**Finding the strain along [0001] under uniaxial stress that gives MgZn3O4 (P3m1) a chosen band gap**

The target is a band gap of 1.207 eV for MgZn3O4 (P3m1), within 0.006 eV, and the variable to adjust is the strain along [0001] under uniaxial stress. Each run was a calculation with PBE in FLEUR MaX-R8.1. Before these calculations, the structures were relaxed using a different method, PBEsol. For this part of the report, the only settings that could be modelled were 0, +1.5, +3 and +4.5 %.

The first run, at 0 %, gives 1.238 eV. The first run used the setting at one end of the available range, and the value it gave was too high. This meant that only the settings on one side of it were left to try, so the next run used +1.5 %, which gave 1.204 eV.

Since this is within the tolerance, the search stopped at this point, having taken two runs. If the runs are interpolated, a value of exactly 1.207 eV would occur at roughly +1.37 %.